**Strain along [100] under uniaxial stress needed for a target band gap of W2Mo2Te5S3 (Pm)**

Aim: find the strain along [100] under uniaxial stress at which the band gap of W2Mo2Te5S3 (Pm) reaches 0.81 eV, within 0.01 eV. Calculations with r2SCAN+D3(BJ) in VASP answer this. The choice of setting is limited to -1.5, -0.75, 0, +0.75 and +1.5 %.

First run at 0 %. Result: 0.75 eV.

Too low. With one run, the way to go is unclear. The second run, at -0.75 %, gives 0.81 eV. This matches 0.81 eV within the tolerance. The search stops after two runs.